We search for the strain along [001] under uniaxial stress that gives Hf3TiN4 (Pmm2) a mean nearest-neighbour distance of 2.228 Å within 0.001 Å. The mean nearest-neighbour distance is calculated with PET-OMat-S in UPET. Only the settings -2.25, -1.5, -0.75 and 0 % are available for calculation.

Run 1 is at -0.75 % and gives 2.223 Å.

The last result was too low. The relevant physical fact is that stretching a crystal usually moves its atoms apart. Accordingly, 0 % was chosen next. This run gave 2.228 Å.

This result matches the target of 2.228 Å within the tolerance. The search ends here, after two runs.